Setting the in-plane stress of MgF2 (rutile) by varying the biaxial strain in the (001) plane

Which biaxial strain in the (001) plane gives MgF2 (rutile) an in-plane stress of 1.428 GPa, within 0.300 GPa? We address this with MACE-MPA-0 calculations in MACE. Calculations are available only at -2, -1, +1 and +2 %.

We begin with +2 %, which gives 3.034 GPa. The current result is too high. It is known that more stretching needs more tensile stress. This points to +1 %, which yields 1.572 GPa. The target, 1.428 GPa, is thus met within the tolerance. In total the search took two runs.